To see at which biaxial strain in the (110) plane ZnSnP2 (I-42d) attains a minimum direct gap of 0.518 eV, within 0.020 eV, we run a sequence of calculations with PBEsol in VASP. It is worth stating the constraint explicitly: the only settings available for runs are 0, +1, +2 and +3 %.

The first calculation is done at 0 %. It gives 0.811 eV. With the first run at one end of the range and its value too high, there is only one direction left to search. +1 % comes next and yields 0.662 eV. The straight line through the two most recent results crosses the target close to +2.0 %. So we run at +2 %, the nearest setting, and get 0.507 eV. This result is within the tolerance, so the search is finished.